## Finding the pressure that gives ScGaCu2O4 (P-3m1) a chosen lattice parameter a

What pressure brings the lattice parameter a of ScGaCu2O4 (P-3m1) to 3.0905 Å? We accept anything within 0.0050 Å and find it with PBEsol calculations in VASP. The list of possible settings is short: 0, 3, 6 and 12 GPa. Nothing outside that list can be run.

The first run is at 12 GPa, and it gives 2.9938 Å.

The value so far is too low. We know that pressure usually shortens the lattice parameters, so the next setting should be on the side this points to. That is 3 GPa, and it gives 3.0647 Å.

The linear estimate from the last two runs is about -0.3 GPa. We take 0 GPa, the nearest setting we have, which gives 3.0923 Å.

That falls within the tolerance, so we are done.

To keep track, this is the full list of runs, in the order they were done.

| pressure (GPa) | a (Å) |
|---|---|
| 12 | 2.9938 |
| 3 | 3.0647 |
| 0 | 3.0923 |